The task is to find the share of B replaced by Si at which the gap between filled and empty levels of BN (sheet) reaches 2.741 eV, within 0.030 eV, using HSEsol calculations in VASP. All calculations start from structures previously relaxed with r2SCAN. Only the settings 0, 6.25, 11.11 and 25 % were available for the runs.

Starting at 0 %, the calculation gives 5.756 eV. Starting at the edge of the range produced a result that was too high. The search therefore continues on the one remaining side with 11.11 %, for which the calculation gives 2.720 eV. With this value inside the tolerance, the search stops after two runs.